Finding a crystal with a chosen change in volume per atom among point defects in crystals that contain molybdenum

For a set of 12 point defects in crystals that contain molybdenum, the task is to find one with a change in volume per atom of −0.97 %, within 0.10 %. Candidates are calculated one by one with PBE+D3(BJ) in GPAW 26.7.0.

The table below lists the distance to the site's neighbours of every candidate, taken from earlier calculations.

```
candidate  crystal structure                      defect  mean distance to neighbours (Å)
TaMoSeS3                P3m1                    16.7% As                            2.561
W3MoSe3S5               P3m1  As-doped, cell of 36 atoms                            2.544
WMoS4                    R3m  Ta-doped, cell of 24 atoms                            2.430
WMo3Se8                P-6m2  Ta-doped, cell of 36 atoms                            2.562
Mo3SeS5                   Cm                    6.67% Cl                            2.491
WMoTe4                 P-6m2  Nb-doped, cell of 24 atoms                            2.745
ZrMoS4                  Pmma                    12.5% Br                            2.662
W3MoSe4S4              P-6m2  Cl-doped, cell of 36 atoms                            2.478
MoSeS                   P3m1                    8.33% Sb                            2.646
ReWMo2S8                Pmm2                     12.5% P                            2.422
WMoTeSe3                P3m1  Ta-doped, cell of 24 atoms                            2.572
TiMoS4                 P-6m2   P-doped, cell of 24 atoms                            2.429
```

Earlier results for point defects in crystals that contain molybdenum show that those with a larger distance to the site's neighbours mostly have a larger change in volume per atom. This was used to guide the choice of the next candidate.

We start with ZrMoS4 with 12.5% Br, which gives a change in volume per atom of 3.31 %.

Because this is too high, we move to a smaller distance to the site's neighbours and calculate P-doped TiMoS4, whose distance to the site's neighbours is 2.429 Å. This gives −0.97 %.

This crystal meets the target within the tolerance, which ended the search after two runs.